### Searching crystals of space group P4/mmm for a wanted density

The question here is which of 10 crystals of space group P4/mmm reaches a density of 9.63 g/cm³, give or take 0.40 g/cm³. We calculated the density one candidate at a time, using LDA in SIESTA. Here is the mean atomic mass of each candidate, which is known before the search starts.

| candidate | mean atomic mass (u) |
|---|---|
| TaAlIr2 | 148.09 |
| Ba2GePbO6 | 65.05 |
| BaSrF4 | 50.16 |
| Al3Ni2Ru | 49.90 |
| SrAuO2 | 79.15 |
| InAg6Si | 98.77 |
| ZnNi | 62.04 |
| SrHfSb6 | 124.58 |
| AlCuPt2 | 120.17 |
| TiAlN2 | 25.72 |

Previous results for crystals of space group P4/mmm suggest that the mean atomic mass and the density tend to rise together: a higher mean atomic mass mostly means a higher density. We let this guide our choice.

The first candidate is TiAlN2, and its density comes out as 4.87 g/cm³.

The result is too low. Ba2GePbO6, with a mean atomic mass of 65.05 u, is a candidate with a higher mean atomic mass, and it gives 7.78 g/cm³.

A straight line through the last two results puts the target at a mean atomic mass of about 90.05 u. Of the candidates left, InAg6Si comes nearest (98.77 u), and it gives 9.89 g/cm³.

Since this is within the tolerance of the target, we can stop here.